Share of Cu replaced by Mg as a means of setting the distance to the site's neighbours of Al2Cu (I4/mcm)

This study seeks the share of Cu replaced by Mg that brings the distance to the site's neighbours of Al2Cu (I4/mcm) to 2.662 Å, within 0.003 Å, by means of PBEsol calculations with the unnamed code. Runs could be performed exclusively at 0, 6.25, 12.5 and 25 %, and no intermediate settings were considered.

The search starts at 0 % and returns 2.528 Å.

A result that is too low at the outermost setting leaves only one direction open. The subsequent run therefore used 12.5 %, for which the value was 2.663 Å. This value lies within the tolerance, and the search therefore ends after two runs.